### Searching crystals that contain zinc for a target minimum direct gap

This search asks which of 11 crystals that contain zinc has a minimum direct gap of 0.51 eV to within 0.08 eV. Candidates are calculated one by one with PBEsol, using VASP. The table below lists the mean nearest-neighbour distance of each candidate, taken from earlier calculations.

| candidate | structure | mean nearest-neighbour distance (Å) |
|---|---|---|
| Na2ZnSnSe3S | Cm | 2.55 |
| MgZn2S3 | R3m | 2.34 |
| Zn3CdSe4 | P3m1 | 2.46 |
| HfZnN2 | R-3m | 2.20 |
| ZnCd3TeSe3 | P3m1 | 2.59 |
| NaZnHI2 | Pmmm | 2.56 |
| Nb2ZnCdSe7 | C2 | 2.42 |
| ZnO | wurtzite | 1.97 |
| RbZnCO3F | P-6m2 | 1.73 |
| ZnH2SO5 | P-1 | 1.39 |
| Zn3HgS4 | P-4m2 | 2.35 |

Among crystals that contain zinc, a larger mean nearest-neighbour distance has in earlier results mostly gone with a smaller minimum direct gap, and we use this to pick the next candidate.

First we calculate ZnO and obtain 0.68 eV. We need a lower value, so we choose HfZnN2 with its larger mean nearest-neighbour distance of 2.20 Å. It gives 2.58 eV. The result for HfZnN2 moved away from the target, against the rule of thumb. So the mean nearest-neighbour distance is not all that counts. We continue the search. Since the value is too high, we move to NaZnHI2, which has a larger mean nearest-neighbour distance (2.56 Å). The result is 1.09 eV. Since the value is too high, we move to ZnCd3TeSe3, which has a larger mean nearest-neighbour distance (2.59 Å). The result is 0.48 eV. This crystal meets the target of 0.51 eV, so the search stops after four runs.